Which of 12 crystals that contain niobium comes to a minimum direct gap of 0.921 eV, within 0.050 eV, is found by calculating the candidates one after another with rVV10 in the unnamed code.

Earlier calculations already provide the volume per atom of each candidate, as listed below.

| candidate | structure | volume per atom (Å³) |
|---|---|---|
| LuNbSiGeO8 | I-4m2 | 11.67 |
| NbBr3O | C2/m | 24.85 |
| LaNbPb2O6 | Pmm2 | 17.76 |
| NbBr2O | C2 | 23.24 |
| Ca2NbBiO6 | Pmm2 | 16.83 |
| NbSn2BiO6 | Pmm2 | 17.05 |
| Nb2S5 | Pmmn | 28.18 |
| NbPb2SbO6 | Pmm2 | 16.79 |
| NbPb2BiO6 | Pmm2 | 17.36 |
| Ba2NbBiO6 | Pmm2 | 18.00 |
| Nb2Sn3S10 | C2/m | 23.15 |
| Sr2NbBiO6 | Pmm2 | 17.14 |

Previous results for crystals that contain niobium point to a pattern. Those with a larger volume per atom tend to have a smaller minimum direct gap, and this pattern steers the search.

1. The first candidate is Ca2NbBiO6, whose minimum direct gap comes out at 1.917 eV.
2. The result is above the target. Turning to a crystal with a larger volume per atom, we pick NbBr2O (23.24 Å³) and get 0.921 eV.

With this, the target of 0.921 eV is met within the tolerance, and the search among the crystals is over.